# The elastic constant C33 of crystals of space group P3m1: a targeted search

The question addressed here is which of 15 crystals of space group P3m1 has an elastic constant C33 of 542.0 GPa, within 20.0 GPa. The elastic constant C33 is calculated with PET-OMat-S in UPET, one candidate at a time. The volume per atom of each candidate is known from earlier calculations and is listed below.

\begin{tabular}{lr}
\hline
candidate & volume per atom (Å³) \\
\hline
CoNiPCl & 15.611 \\
AlGa2AsN2 & 14.950 \\
GaIn2AsN2 & 18.326 \\
InCuPd2 & 16.414 \\
CuAuPdSn & 19.196 \\
Zr3CrMo4N8 & 10.789 \\
HfSi5C6 & 11.396 \\
ZnCdSe2 & 26.707 \\
Si7PbC8 & 11.369 \\
Zn3TeS2 & 23.180 \\
NiPtGe3 & 16.817 \\
Hg3TeSe2 & 32.850 \\
LiAgCl2 & 24.297 \\
Mg3Cd3SeS5 & 25.215 \\
Ta2NbVSi2 & 16.877 \\
\hline
\end{tabular}

In earlier results for crystals of space group P3m1, the volume per atom and the elastic constant C33 mostly move in opposite directions: a larger volume per atom goes with a lower elastic constant C33. This is used to select candidates.

1. The first crystal calculated is Mg3Cd3SeS5, with the result 86.9 GPa.
2. The result lies below the target. Moving to a smaller volume per atom, the next candidate is Zr3CrMo4N8, at 10.789 Å³, and it gives 550.6 GPa.

The search is complete, since this crystal meets the target, 542.0 GPa.